Here the task is to find the biaxial strain in the (001) plane that brings the maximum zone-centre phonon frequency without LO shift of Pt2Si (I4/mmm) to 324.24 cm⁻¹, with a tolerance of 0.40 cm⁻¹. The runs are done with PET-OMAD-S in UPET. My calculations are limited to the following settings: -1, -0.5, +0.5 and +1 %.

The first run, at +0.5 %, gives 327.18 cm⁻¹.

That is too high, and a single run does not tell me which way to go, so I try -1 % next. This gives 332.63 cm⁻¹.

The linear estimate from the last two runs is about +1.31 %. The nearest setting I can use is +1 %, and there I obtain 324.45 cm⁻¹.

This is near enough to 324.24 cm⁻¹, and the search is finished.

For reference, here are all of these runs in the order I carried them out.

| strain (%) | max. phonon at Γ, no LO shift (cm⁻¹) |
|---|---|
| 0.5 | 327.18 |
| -1 | 332.63 |
| 1 | 324.45 |